# Picking out one of the films with (110) faces that contain chlorine by its ionisation energy

We have 12 films with (110) faces that contain chlorine and want one whose ionisation energy is 6.587 eV, plus or minus 0.040 eV. One candidate at a time, we calculate it with PBE in VASP.

From earlier calculations, we already know the mean nearest-neighbour distance of each candidate:

| candidate | crystal structure | film | mean nearest-neighbour distance (Å) |
|---|---|---|---|
| Cs2LiCl3(110) | Cmcm | 4.2 Å | 2.615 |
| K2NaCl3(110) | I4/mmm | 12.4 Å | 2.933 |
| CsRbPtCl6(110) | F-43m | 3.7 Å | 2.589 |
| K2BrCl(110) | P4/mmm | 9.8 Å | 3.221 |
| AgCl(110) | rock salt | 11.9 Å | 2.701 |
| Li2BrCl(110) | P4/mmm | 10.7 Å | 2.542 |
| NaAgCl2(110) | – | 8 Å, Ag at the surface | 2.680 |
| BaSrCl2F2(110) | Imma | 6.5 Å | 2.634 |
| Rb2BrCl(110) | P4/mmm | 14.5 Å | 3.471 |
| BaCl2(110) | – | 10 Å, Ba at the surface | 3.082 |
| LiCl(110) | rock salt | 14.6 Å | 2.452 |
| Cs2PtBr4Cl2(110) | – | 8 Å, Cl at the surface | 2.709 |

For films with (110) faces that contain chlorine, the mean nearest-neighbour distance and the ionisation energy have mostly moved in opposite directions in earlier results: a larger mean nearest-neighbour distance, a lower ionisation energy. That tells us where to look next. First we calculate K2NaCl3(110). The result is 6.241 eV. Since that's too low, we look for a smaller mean nearest-neighbour distance. For AgCl(110) the mean nearest-neighbour distance is 2.701 Å, and the result is 5.731 eV. The rule of thumb doesn't hold for AgCl(110): the result got further from the target, so other things matter besides the mean nearest-neighbour distance. We're under the target, so the next candidate should have a smaller mean nearest-neighbour distance. LiCl(110) has 2.452 Å, and it comes out at 6.793 eV. The linear estimate says a mean nearest-neighbour distance of about 2.500 Å. The best match left is Li2BrCl(110), with 2.542 Å, and it comes out at 6.895 eV. Against what the rule of thumb suggests, Li2BrCl(110) takes us further from the target, which shows the mean nearest-neighbour distance isn't the whole story. Since that's too high, we look for a larger mean nearest-neighbour distance. For NaAgCl2(110) the mean nearest-neighbour distance is 2.680 Å, and the result is 6.618 eV. That meets the target of 6.587 eV within the tolerance, so this crystal is the answer. The search took five runs.